The search concerned Ti3VC2N2 (Cm): at which biaxial strain in the (001) plane would its density be 5.69 g/cm³, within 0.01 g/cm³? It was carried out with PBEsol in Quantum ESPRESSO. No settings other than -3.6, -2.4, -1.2 and 0 % could be used for the runs.

At 0 %, the first calculation yielded 5.49 g/cm³. So far the result had been too low. It is known that stretching a crystal usually lowers its density. The search therefore moved to -1.2 %, and this gave 5.59 g/cm³.

A straight line through the last two runs reached the target at about -2.4 %. The nearest available setting was -2.4 %, which gave 5.68 g/cm³. This result met the target of 5.69 g/cm³ within the tolerance, which ended the search after three runs.